# Reaching a set volume per atom in Pb2SeS (R-3m) by adjusting the biaxial strain in the (0001) plane

For Pb2SeS (R-3m), the biaxial strain in the (0001) plane is varied until the volume per atom reaches 28.98 Å³ within 0.04 Å³. Each run is a PBE calculation in VASP. At present, the runs are limited to -1.5, -0.75, 0, +0.75 and +1.5 %.

First, at 0 %: 28.54 Å³.

It is known that stretching a crystal usually gives it more volume. With the current value too low, the next setting is +1.5 %, and it gives 28.96 Å³.

With 28.96 Å³ at +1.5 %, the target of 28.98 Å³ is met, and the search ends after two runs.